Search among crystals of four elements for a target Debye temperature

The Debye temperature of 10 crystals of four elements is calculated one candidate at a time, with MACE-MPA-0 in MACE, until one reaches 512.38 K within 7.00 K. The candidates and their known mean atomic mass are as follows.

| candidate | mean atomic mass (u) |
|---|---|
| BaMgC2O6 (R-3m) | 28.17 |
| CsLaTa2O6 (Fm-3m) | 72.97 |
| Al8As4P3N (R3m) | 38.90 |
| Ba2ZrRuO6 (Fm-3m) | 56.29 |
| HfMoCN (P-6) | 75.11 |
| Dy2TaNbO8 (P2) | 60.57 |
| KSn2BiO6 (C2/m) | 58.15 |
| Al3Pd3PtGe (R3) | 83.49 |
| Na2Li2B2O5 (P1) | 14.68 |
| Y6TaNbO14 (C2/m) | 46.88 |

The choice is guided by earlier results for crystals of four elements: a higher mean atomic mass usually comes with a lower Debye temperature. Starting with BaMgC2O6 gives a Debye temperature of 422.31 K. The result lies below the target, so Na2Li2B2O5 is tried next, as its mean atomic mass is lower (14.68 u). It gives 513.22 K. This is within the tolerance, and the search stops at this crystal after two runs.